This memo tracks a search over 16 crystals that contain beryllium. Target effective electron mass: 0.339 mₑ, within 0.020 mₑ. Runs use GLLB-SC in GPAW, one crystal at a time. Before these calculations, the structures were relaxed with PBEsol.

From earlier calculations, the band gap of every candidate is known. It is listed below.

```
candidate	band gap (eV)
BeCdSeS (R3m)	3.39
RbBe2BO3F2 (R32)	10.95
Zn2BeHgTe4 (C2)	1.67
Be4Te3Se (P-43m)	3.07
Be3CdF8 (C2/m)	9.33
Be2Cd4Te5Se (Pmm2)	1.86
BeS (zinc blende)	4.92
BeSO4 (I-4)	11.34
BeF2 (P6_222)	14.57
BeS (wurtzite)	5.60
BeCd2HgTe4 (Pmm2)	1.29
Be4TeSe3 (P-43m)	3.33
Zn2BeS3 (P3m1)	4.60
BeCd2PbSe4 (Pmm2)	1.58
Zn3BeS4 (P3m1)	4.33
BeHgS2 (P-4m2)	2.25
```

For crystals that contain beryllium, earlier results show a trend: those with a larger band gap mostly have a larger effective electron mass. The search uses this. Run 1 is BeSO4. The effective electron mass comes out at 0.650 mₑ. Too high, so we look for a smaller band gap. BeS (wurtzite) has 5.60 eV. It gives 0.427 mₑ. A straight line through the last two results puts the target at a band gap of about 3.33 eV. Of those left, Be4TeSe3 comes nearest (3.33 eV). It gives 0.331 mₑ. This is the crystal that was looked for. The search ends after three runs.